The strain along [100] under uniaxial stress at which the volume per atom of SiO2 (P4_12_12) attains 15.38 Å³, within 0.03 Å³, was located by means of PBEsol calculations in VASP. Runs are available at -1.2, 0, +1.2 and +2.4 % and at no other settings.

We began at 0 %, which yielded 14.93 Å³. The next setting, +1.2 %, was selected on physical grounds: the value so far was too low, and stretching a crystal usually gives it more volume. This run gave 15.16 Å³.

A linear estimate based on the last two runs places the target near +2.3 %. We therefore calculated at +2.4 %, the closest available setting, and obtained 15.38 Å³. The result is within the tolerance, and no further runs were needed. In total the search took three runs.